# Finding the strain along [001] under uniaxial stress that sets the volume per atom of Tl2CdGeTe4 (I-42m)

The volume per atom of Tl2CdGeTe4 (I-42m) should come to 29.9 Å³, give or take 0.1 Å³. We vary the strain along [001] under uniaxial stress and compute the volume per atom with PBEsol in GPAW. The search is limited to -2, -1, 0, +1 and +2 %. Runs at other settings are not possible.

A first calculation at 0 % returns 30.2 Å³. The current value is too high, and stretching a crystal usually gives it more volume. We therefore try -1 % and get 30.1 Å³. From the last two runs, a straight line hits the target at roughly -3.0 %. At -2 %, the closest setting, the result is 29.9 Å³. That is close enough to 29.9 Å³. The search stops after three runs.